## Searching crystals that contain germanium for a wanted maximum zone-centre phonon frequency without LO shift

Among 15 crystals that contain germanium, we look for a maximum zone-centre phonon frequency without LO shift of 848.7 cm⁻¹. A deviation of up to 30.0 cm⁻¹ is accepted. Candidates are calculated one by one with SevenNet-0, using SevenNet 0.13.0.

Earlier calculations give the mean nearest-neighbour distance of each candidate:

| candidate | structure | mean nearest-neighbour distance (Å) |
|---|---|---|
| La4InGe4Sn | P4/m | 2.8976 |
| HfGeN2 | P4/mmm | 2.2534 |
| PdPtSiGe | Pm | 2.4877 |
| Co3W3Si2Ge | P-6 | 2.3894 |
| FeCo2Ge | Heusler | 2.4827 |
| SiGe | R-3m | 2.3926 |
| SiGeO4 | Cmmm | 1.8226 |
| HfGeO4 | P-6m2 | 1.7920 |
| Pt2SiGe | P2_1/m | 2.4519 |
| Ge15C | Amm2 | 2.3654 |
| GeSn3TeS7 | R3m | 2.5449 |
| Ge2Sb2Te3S2 | Cm | 2.6073 |
| Ag2HgGeSe2S2 | Fmm2 | 2.4288 |
| Zr4AlGeC2 | P-6m2 | 2.4808 |
| Mo2SiGe | Heusler | 2.6809 |

Earlier results for crystals that contain germanium show that a larger mean nearest-neighbour distance mostly goes with a lower maximum zone-centre phonon frequency without LO shift. This guides the choice.

For GeSn3TeS7, the first candidate, the maximum zone-centre phonon frequency without LO shift is 293.8 cm⁻¹.

Since the result is too low, we choose a crystal with a smaller mean nearest-neighbour distance. This is SiGeO4, at 1.8226 Å. Its result is 867.6 cm⁻¹.

So this is the crystal we were looking for.